### Candidate search for a specified ionisation energy among films that contain tin

This search looked for a crystal among 14 films that contain tin whose ionisation energy was 7.29 eV to within 0.10 eV. Each candidate was calculated separately with PBE in GPAW. Earlier calculations had already given band gap for every candidate. These values are listed below.

| candidate | crystal structure | film | band gap (eV) |
|---|---|---|---|
| SnO2(001) | Pa-3 | 5.2 Å | 1.03 |
| GeSnTeS(11-20) | R3m | 6.3 Å | 0.60 |
| Si3Sn(10-10) | P-3m1 | 7.0 Å, H-capped | 0.57 |
| ZnSnO3(10-11) | R-3 | 8.9 Å | 1.27 |
| SnGeSiC(11-20) | R3m | 7.5 Å | 0.19 |
| GeSnO4(010) | P2_12_12 | 7.7 Å | 1.28 |
| SnPbTeS(11-20) | R3m | 8.8 Å | 0.95 |
| SnS(010) | Pnma | 10.1 Å | 0.93 |
| SiGe2Sn(11-20) | R3m | 6.3 Å, H-capped | 1.20 |
| MgSnAs2(110) | I-42d | 4.3 Å | 1.26 |
| SiSnC2(110) | I-42d | 10.1 Å | 0.53 |
| K2Sn2SbAs(11-20) | P3m1 | 8.7 Å | 0.67 |
| PtSnSe4(110) | Imma | 10.9 Å | 0.40 |
| SnPb4Te4Se(100) | Imm2 | 9.1 Å | 0.67 |

Candidates were picked using a trend seen in earlier results for films that contain tin, where those with a larger band gap mostly showed a higher ionisation energy.

1. For the first candidate, SiGe2Sn(11-20), the calculated ionisation energy was 4.74 eV.
2. The result was below the target, so the next candidate had a larger band gap. This was GeSnO4(010) (1.28 eV), which gave 7.37 eV.

Its result lay close enough to the target of 7.29 eV, so this was the crystal that was looked for.